The task is to find, among 10 crystals that contain platinum, one whose maximum atomic spin moment equals 3.72 μB within 0.07 μB. Each candidate is calculated in turn with FLEUR at the PBEsol level. All crystal structures had first been relaxed with PBE before the values were calculated. The density of states near the Fermi level of each candidate is known from earlier calculations and is listed in the following table.

```
candidate,structure,DOS within 0.2 eV of the Fermi level (states/eV per atom)
MnPt4,I4/mmm,1.2
MnPt3,Cu3Au type,0.8
CoNi2Pt,C2/m,1.3
GdZnHgPt,F-43m,0.6
Fe2Pt,CdI2 type,1.1
Fe2Co3Pt3,Pmmm,0.9
Co2NiPt,Pmmm,1.1
FeNi4Pd2Pt,P4mm,1.2
CoNi2Pt,P4mm,1.3
MnFe4Ni3Pt2,P4mm,0.8
```

For crystals that contain platinum, a smaller maximum atomic spin moment has mostly been found together with a higher density of states near the Fermi level in earlier results, and candidates are chosen on this basis.

The search is begun with GdZnHgPt, for which 6.97 μB is obtained. Since the result is too high, a higher density of states near the Fermi level is required. The candidate Fe2Pt (1.1 states/eV per atom) gives 2.82 μB. As the value lies below the target, Fe2Co3Pt3 is selected, having a lower density of states near the Fermi level of 0.9 states/eV per atom. It gives 3.04 μB. Too low a value calls for a lower density of states near the Fermi level, and MnPt3, with 0.8 states/eV per atom, is calculated next, yielding 3.72 μB. The target is reached with MnPt3, for which 3.72 μB is obtained, after four runs in total.